### The biaxial strain in the (10-10) plane at which BaMg2P2 (P-3m1) reaches a target density

We want to find the biaxial strain in the (10-10) plane at which the density of BaMg2P2 (P-3m1) reaches 3.19 g/cm³, within 0.01 g/cm³. To answer this, we run calculations with AM05 in SIESTA 5.4.2. We can only run the calculations at -1.2, 0, +1.2 and +2.4 %.

The first run, at 0 %, gives 3.30 g/cm³. So far the result is too high. We know that stretching a crystal usually lowers its density. This points to +2.4 %, which yields 3.19 g/cm³. Since the value is within the tolerance, the search ends.